For Ti8Si5Ge3 (Pm), the biaxial strain in the (001) plane is varied until the volume per atom is within 0.010 Å³ of 15.155 Å³. The runs use MACE-MPA-0 in MACE. The available settings are limited to -1, 0, +1 and +2 %.

A first run at 0 % yields 15.182 Å³.

So far the result is too high. It is known that stretching a crystal usually gives it more volume. This points to -1 % as the next setting, and it gives 15.133 Å³.

Between -1 % and 0 % no further setting is available, and the target of 15.155 Å³ falls between their results. Neither is close enough. -1 % comes nearest with 15.133 Å³. A linear estimate puts the target at roughly -0.6 %.